Pressure as a means of setting the minimum optical phonon frequency of YSc2N3 (Immm)

For YSc2N3 (Immm), the question is which pressure brings the minimum optical phonon frequency to 182 cm⁻¹, within 2 cm⁻¹. This is answered by calculations with r2SCAN in VASP. Runs are limited to 0, 2, 4, 6 and 8 GPa, and no intermediate settings are available.

At 0 GPa, the starting point, the result is 162 cm⁻¹. At the extreme setting used first, the value was too low. Settings on one side are therefore the only ones left, and 4 GPa was tried next. It gave 183 cm⁻¹.

The target value is thus reached within the tolerance, and the search ends at this point. An interpolation between the runs places the exact value of 182 cm⁻¹ at about 3.81 GPa.